Here we search among 9 crystals of two elements for a crystal with an elastic constant C33 of 430 GPa, give or take 10 GPa. Each candidate is calculated separately with PW91 in SIESTA 5.4.2. We can draw on earlier calculations here, since they give the mean nearest-neighbour distance of every candidate. The table that follows summarizes them.

```
candidate	structure	mean nearest-neighbour distance (Å)
GaP	wurtzite	2.3954
CrSi2	P6_422	2.4792
ZnSe	wurtzite	2.4752
SrGa2	P6/mmm	2.8466
CdSe	wurtzite	2.6671
SiSn	P3m1	2.5516
LaGa2	P6/mmm	2.7897
HfO2	I4_1/amd	2.0708
BP	wurtzite	1.9799
```

For crystals of two elements, earlier results suggest that a larger mean nearest-neighbour distance usually goes together with a lower elastic constant C33. This gives us a useful hint about which candidate to try next.

A first calculation for LaGa2 gives 102 GPa. The result is too low. Following our rule, we turn to HfO2, which has a smaller mean nearest-neighbour distance of 2.0708 Å, and obtain 227 GPa. This is too low, so we next try a crystal with a smaller mean nearest-neighbour distance: BP, whose mean nearest-neighbour distance is 1.9799 Å. It gives 434 GPa. With this result we have found the crystal we were after, and no further calculations are needed. In total, the search for 430 GPa took three runs.